Calculations with rev-vdW-DF2 in Quantum ESPRESSO are used to determine the pressure at which Ge2Sn2Se3S (Pm) reaches a lattice parameter a of 4.35 Å, allowing a deviation of 0.01 Å. Calculations are available only at 0, 1, 2, 3 and 4 GPa, so the answer can be given only in terms of these settings.

The first run, at 0 GPa, gives 4.48 Å.

The value obtained so far is too high, and since pressure usually shortens the lattice parameters, the next run was placed at 2 GPa, which gave 4.35 Å.

Since this agrees with the target of 4.35 Å within the tolerance, no further runs are needed.